We require a crystal, from 16 crystals that contain phosphorus, whose longitudinal speed of sound is 6.88 km/s (tolerance 0.10 km/s). Each candidate is calculated in turn with UPET at the PET-MAD-S 1.6 level.

The mean nearest-neighbour distance of each candidate is known from earlier calculations and is listed below.

<table>
<tr><th>candidate</th><th>mean nearest-neighbour distance (Å)</th></tr>
<tr><td>ZnPbP2 (P-4m2)</td><td>2.4453</td></tr>
<tr><td>In5As2P3 (C2)</td><td>2.5739</td></tr>
<tr><td>Ga2InSb3As2P4 (P1)</td><td>2.4899</td></tr>
<tr><td>Al5GaSbAs3P2 (Cm)</td><td>2.4321</td></tr>
<tr><td>NaCdP (P6_3mc)</td><td>2.6524</td></tr>
<tr><td>Na9Sb2P (Immm)</td><td>3.0253</td></tr>
<tr><td>GaIn3Sb2P2 (Cmm2)</td><td>2.5508</td></tr>
<tr><td>Al5In2AsP6 (Cm)</td><td>2.3977</td></tr>
<tr><td>Ru2Mo2P3C (P3m1)</td><td>2.3317</td></tr>
<tr><td>In10Sb3As6P (P1)</td><td>2.6552</td></tr>
<tr><td>Al2Ga4As3P3 (P1)</td><td>2.3887</td></tr>
<tr><td>Mg2GeSnP4 (I-4)</td><td>2.4141</td></tr>
<tr><td>B8Sb3As2P3 (P3m1)</td><td>2.0611</td></tr>
<tr><td>In3SbAsP (Cm)</td><td>2.6200</td></tr>
<tr><td>Al4InSb2P3 (Cm)</td><td>2.4509</td></tr>
<tr><td>Al2GaInP4 (Pm)</td><td>2.3842</td></tr>
</table>

Past results for crystals that contain phosphorus suggest that a larger mean nearest-neighbour distance mostly means a lower longitudinal speed of sound, and this is used to guide the search.

1. First candidate: Ga2InSb3As2P4, giving a longitudinal speed of sound of 3.96 km/s.
2. This is below the target, so a crystal with a smaller mean nearest-neighbour distance was chosen next: B8Sb3As2P3, whose mean nearest-neighbour distance is 2.0611 Å. It gives 7.52 km/s.
3. Being too high, this points towards a larger mean nearest-neighbour distance. The candidate Al2GaInP4, with a mean nearest-neighbour distance of 2.3842 Å, gives 6.18 km/s.
4. The value falls short of the target. We therefore moved to Ru2Mo2P3C, whose mean nearest-neighbour distance is smaller at 2.3317 Å, and obtained 6.89 km/s.

That identifies the crystal sought. The search is complete after four runs.